The share of Si replaced by Al at which the density of states near the Fermi level of ScNbSi (Fmmm) reaches 0.680 states/eV per atom, within 0.005 states/eV per atom, is sought by calculations with PBEsol in GPAW. Runs are possible only at the following settings: 0, 8.33, 12.5 and 25 %.

The initial calculation is performed at 8.33 % and yields 0.665 states/eV per atom. The value falls short of the target. Since the direction is not known from a single run, a second run is made at 12.5 %, giving 0.681 states/eV per atom. The result is close enough to 0.680 states/eV per atom, so the search is ended. In total, two runs were made. Exactly 0.680 states/eV per atom is estimated, by interpolation, to be reached at about 12.24 %.